The question is at which share of N replaced by O the maximum gap near the Fermi level of Sc3GaN4 (Pmmm) reaches 0.377 eV, within 0.020 eV. This can be answered with calculations using PBEsol in SIESTA. Runs can be set up at 0, 6.25, 12.5 and 25 %, but not at any setting other than these.

A first run at 12.5 % comes out at 0.763 eV. The value is above the target. With only one point the direction is unknown, so I tried 0 % next, which gives 0.387 eV. This result is close enough to 0.377 eV, and the search ends after two runs.